Goal: a minimum direct gap of 3.079 eV, with a tolerance of 0.200 eV. Candidates: 9 crystals of space group R-3c. Method: PBE+U in VASP 6.6.1, one crystal per run. The crystal structures were relaxed beforehand with PBE. Known in advance, the mean atomic mass of each candidate is listed below:

```
candidate  mean atomic mass (u)
CoCO3                      23.8
In2O3                      55.5
Al2O3                      20.4
YAlO3                      32.8
Ga2O3                      37.5
MgCO3                      16.9
ScCoO3                     30.4
NiCO3                      23.7
ScAlO3                     24.0
```

Among crystals of space group R-3c, those with a higher mean atomic mass mostly have a smaller minimum direct gap, according to earlier results. The choice follows that.

To begin, YAlO3 was calculated. It gives 5.084 eV. Above target, so In2O3 is chosen for its higher mean atomic mass of 55.5 u. It yields 1.036 eV. To bring the value up, the next candidate has a lower mean atomic mass: Ga2O3 (37.5 u). It returns 2.625 eV. No match was found. Given the rule that guided the search and the values found so far, the mean atomic mass of the wanted crystal should fall between 32.8 u and 37.5 u. Every untried candidate lies outside that range. The nearest value came from Ga2O3, at 2.625 eV.